To find which of 15 crystals of space group Cm reaches a band gap of 2.39 eV within 0.10 eV, we ran rSCAN calculations in VASP, one candidate at a time. Before these calculations, all structures had already been relaxed with r2SCAN. The table below gives the known mean atomic mass of each candidate.

```
candidate	mean atomic mass (u)
MgZr2ZnO6	36.8
TiNbO4	34.1
Ge3Sn5	101.4
Zr2Hf4CS5	89.1
Ba2SrTi3O9	43.3
Al6Sb5As	70.5
LuAlO3	50.0
KNaAg4S3	65.5
Ta2Nb4Se15	91.3
AlInO3	38.0
MgZnSi2O6	24.2
W3Mo2N5	81.3
Ga3InSbAs3	83.8
Al8In2SbAs4P5	51.1
Ta2Nb4S15	57.8
```

For crystals of space group Cm, earlier results indicated that the band gap is mostly smaller where the mean atomic mass is higher. The choice was guided by this.

The first candidate was Ge3Sn5, and its band gap came out as 0.00 eV. Since the result was too low, we chose Al8In2SbAs4P5, with a lower mean atomic mass (51.1 u). Its result was 1.07 eV. The value was below the target. We moved to a lower mean atomic mass and took MgZnSi2O6 (24.2 u), which gave 2.42 eV. This crystal met 2.39 eV, which ended the search after three runs.